# Finding a formation energy match among crystals of four elements

Search across 12 crystals of four elements. Target formation energy: −1.9318 eV/atom ± 0.1000 eV/atom. Each candidate is run with PBE in SIESTA.

Volume per atom of the candidates, from earlier calculations:

```
candidate	volume per atom (Å³)
Zr2HfTiN4 (Imma)	11.562
Cs4CuRhC4 (P-3m1)	29.297
Hf2SiSnO8 (I-4m2)	12.326
Mg4TeSeS2 (Imma)	21.274
LiZr2GaO6 (P4/mmm)	14.083
LuYAgOs (F-43m)	20.744
TiNbV2O8 (Cmm2)	10.744
Hf5TiC2N4 (P-3m1)	11.761
CaFeCoAs2 (I-4m2)	17.016
TiCoNi2Ge4 (Pm)	14.827
YSc2InN4 (Cmme)	12.846
GaInAsN (Cm)	19.773
```

Earlier results on crystals of four elements show a trend: where volume per atom is larger, formation energy is mostly higher. Candidates are chosen with this in mind.

Starting with TiNbV2O8, the formation energy comes out as −2.6775 eV/atom. Result too low. Next candidate TiCoNi2Ge4, volume per atom 14.827 Å³, larger than before. Result −0.1963 eV/atom. The last two points, joined by a straight line, reach the target at volume per atom ≈ 11.971 Å³. Next Hf5TiC2N4 (11.761 Å³): −1.6119 eV/atom. Straight-line estimate for volume per atom: 11.068 Å³. Of the remaining crystals, Zr2HfTiN4 (11.562 Å³) comes closest. Result −1.9216 eV/atom. The result is close enough to −1.9318 eV/atom, so this crystal is the one. Search finished.